**Finding the strain along [11-20] under uniaxial stress at which Se (P3_121) reaches a target volume per atom**

For Se (P3_121), we look for the strain along [11-20] under uniaxial stress that brings the volume per atom to 22.959 Å³, within 0.020 Å³. The runs are done with LDA in CP2K. Runs can only be done at -2, -1, 0, +1 and +2 %. Nothing in between is available.

A first run at +1 % gives a value of 23.179 Å³. We know that stretching a crystal usually gives it more volume. With the value so far too high, the next setting to try is 0 %. It gives 23.064 Å³.

The linear estimate from the last two runs puts the target near -0.9 %. We run at -1 %, the closest setting, and obtain 22.951 Å³. This meets the tolerance, which ends the search after three runs.